We go through 12 sheets that contain tin one at a time, computing the effective hole mass with PBE in GPAW, until one lands within 0.01 mₑ of 0.25 mₑ.

Below, the table gives each candidate with its minimum direct gap from earlier calculations.

| candidate | minimum direct gap (eV) |
|---|---|
| SnTe | 0.741 |
| ZrSn2SeS5 | 1.009 |
| GeSn2SeS5 | 1.348 |
| V2Sn3O8 | 2.153 |
| ZrSn2Se3S3 | 0.907 |
| InSnBiTe4 | 0.664 |
| Hf2SnSeS5 | 1.265 |
| PtSnS4 | 1.722 |
| ScSnSbTe4 | 0.609 |
| PtSn2Se3S3 | 1.296 |
| Sn3Se4S2 | 0.872 |
| YSnSbTe4 | 0.609 |

Earlier results for sheets that contain tin show that those with a larger minimum direct gap mostly have a larger effective hole mass. This guides the choice of candidates.

Starting candidate Sn3Se4S2. Result: 0.41 mₑ.

Too high. We pick InSnBiTe4 with a smaller minimum direct gap of 0.664 eV and obtain 0.24 mₑ.

The result meets the target of 0.25 mₑ, so this crystal is the answer.